# Searching among crystals of space group R3m that contain oxygen for a given band gap

Which of 13 crystals of space group R3m that contain oxygen has a band gap of 1.074 eV, give or take 0.200 eV? To answer this, we calculate the band gap of one candidate after another, using PBEsol in VASP.

The following table shows the formation energy for each candidate, as obtained in earlier calculations.

| candidate | formation energy (eV/atom) |
|---|---|
| ZrNbSn2O6 | -2.2641 |
| BaSr2TiWO8 | -2.8797 |
| NaMoSO | -1.1890 |
| MgGa2O4 | -2.2329 |
| HfSi3O8 | -2.9445 |
| Sc2Cd3O6 | -2.1323 |
| MgCd2HgO4 | -1.1995 |
| CuCNO | -0.1153 |
| AlCdAuO4 | -1.2502 |
| TiSi3O8 | -2.8966 |
| NaCNO | -0.9671 |
| Sc2Zn3O6 | -2.3925 |
| ZrSi3O8 | -2.9132 |

We can guide the search with a trend seen in earlier results for crystals of space group R3m that contain oxygen: where the formation energy is higher, the band gap is mostly smaller.

The first candidate is NaMoSO, and the calculation gives 0.000 eV. Because the value is below the target, we look for a lower formation energy and take Sc2Cd3O6 (-2.1323 eV/atom). Its result is 0.940 eV. With this result the search is over, because this crystal is the one being sought.